Adjustment of strain along [010] under uniaxial stress to reach a specified band gap for AlInBN3 (P2_1)

For AlInBN3 (P2_1), the strain along [010] under uniaxial stress yielding a band gap of 2.236 eV to within 0.006 eV is sought. revTPSS calculations with VASP are used for this purpose. The crystal structures had been relaxed beforehand with PBEsol. No settings other than -3.6, -2.4, -1.2 and 0 % were available for the calculations.

The first run, at 0 %, gives 2.315 eV.

The value from the first run at an extreme setting was found to be too high, which left settings on one side only. -2.4 % was taken next and gave 2.235 eV.

The result falls within the tolerance, and the search was terminated at this point.

Interpolation between the runs places a value of exactly 2.236 eV at about -2.37 %.